# Search over biaxial strain in the (11-20) plane for a chosen band gap of GaAlN2 (P3m1)

For GaAlN2 (P3m1), the biaxial strain in the (11-20) plane giving a band gap of 3.391 eV, to within 0.020 eV, was sought through a series of calculations with r2SCAN in VASP. The runs were restricted to the following settings: -1.5, -0.75, 0, +0.75 and +1.5 %.

At -0.75 %, the starting point, the result was 3.442 eV. The result was too high, and by itself it could not show the direction to take. A run at +0.75 % followed and gave 3.241 eV. The runs at -0.75 % and +0.75 % enclosed the target. A run at 0 %, lying between them, gave 3.384 eV. With 3.384 eV at 0 %, the target of 3.391 eV was met after three runs.